**Matching a required band gap within a set of crystals that contain yttrium**

Aim: among 12 crystals that contain yttrium, find one with a band gap of 3.0 eV (tolerance 0.2 eV). Each candidate is calculated in turn with r2SCAN, using the unnamed code.

The candidates and their mean nearest-neighbour distances, known from earlier runs:

| candidate | structure | mean nearest-neighbour distance (Å) |
|---|---|---|
| YSc3BN5 | R3m | 2.19 |
| YNi2Ge2 | I4/mmm | 2.49 |
| Y2Sc3InN6 | C2/m | 2.27 |
| YSc3AlGaN6 | C2 | 2.10 |
| YScGaN3 | Imm2 | 2.20 |
| YAuO2 | R-3m | 2.08 |
| YInN2 | P4/mmm | 2.39 |
| YScNb2O8 | P2 | 1.95 |
| YScSi2O7 | C2 | 1.72 |
| Y2Ge2O7 | C2/m | 1.84 |
| YAu2 | I4/mmm | 2.99 |
| YSc2In2N5 | C2/m | 2.27 |

Past results for crystals that contain yttrium: where the mean nearest-neighbour distance is larger, the band gap is mostly smaller. Choosing candidates on that basis. Began with YAu2 and got 0.0 eV. Result below target. Next candidate YNi2Ge2, whose mean nearest-neighbour distance of 2.49 Å is smaller. It gives 0.0 eV. Since the last result is too low, tried YScNb2O8 (a smaller mean nearest-neighbour distance, 1.95 Å) and got 4.0 eV. From a linear estimate the target should lie at a mean nearest-neighbour distance of about 2.08 Å. The nearest candidate still untried is YAuO2, at 2.08 Å, which gives 3.0 eV. This crystal meets the target of 3.0 eV. Search ended after four runs.